The aim is to identify, among 9 crystals that contain nickel, a crystal whose density of states near the Fermi level is 0.502 states/eV per atom within 0.040 states/eV per atom. Candidates are calculated sequentially with PBEsol, using PySCF. For each candidate, the mean atomic mass is known in advance. The values are as follows.

\begin{tabular}{lrr}
\hline
candidate & structure & mean atomic mass (u) \\
\hline
Ni3Pt & Cu3Au type & 93 \\
FeNi3 & Cu3Au type & 58 \\
ScNi & CsCl type & 52 \\
MnNi3 & Cu3Au type & 58 \\
NiAg & P4/mmm & 83 \\
FeCoNi2 & Heusler & 58 \\
FeNi & WC type & 57 \\
ZnAl3Ni4 & P4/mmm & 48 \\
Al3GaNi4 & P4/mmm & 48 \\
\hline
\end{tabular}

Earlier results for crystals that contain nickel show that those with a higher mean atomic mass mostly have a higher density of states near the Fermi level. This guides the choice of candidates.

1. FeNi is calculated first. Its density of states near the Fermi level is 0.805 states/eV per atom.
2. The result is too high. The next candidate therefore has a lower mean atomic mass: ZnAl3Ni4, at 48 u, which gives 0.476 states/eV per atom.

This meets the target within the tolerance, and the crystal sought is thus identified.